Locating a target net spin moment per atom among crystals of space group Pmm2 that contain platinum

Among 9 crystals of space group Pmm2 that contain platinum, one with a net spin moment per atom of 1.234 μB, within 0.030 μB, is sought. Candidates are calculated one at a time with PBE in FLEUR.

Earlier calculations supply the density of states near the Fermi level of the candidates, which the table below collects.

| candidate | DOS within 0.2 eV of the Fermi level (states/eV per atom) |
|---|---|
| CoNiPt2 | 1.136 |
| MnCoNi4Pt2 | 1.122 |
| MnNi4Pt2Ru | 1.264 |
| Fe2Ni3Pd2Pt | 0.813 |
| NiCu2Pt | 1.008 |
| MnNi4PdPt2 | 1.327 |
| MnFe2Pt | 0.807 |
| MnFeNi4Pt2 | 0.687 |
| CoCuAuPt | 0.905 |

Since earlier results for crystals of space group Pmm2 that contain platinum mostly pair a higher density of states near the Fermi level with a smaller net spin moment per atom, the search is steered accordingly.

Starting with CoCuAuPt, the result is 0.571 μB. Since the result is too low, MnFeNi4Pt2 is taken next, with its lower density of states near the Fermi level of 0.687 states/eV per atom. It gives 1.234 μB. The result meets the target of 1.234 μB within the tolerance, so this is the crystal sought.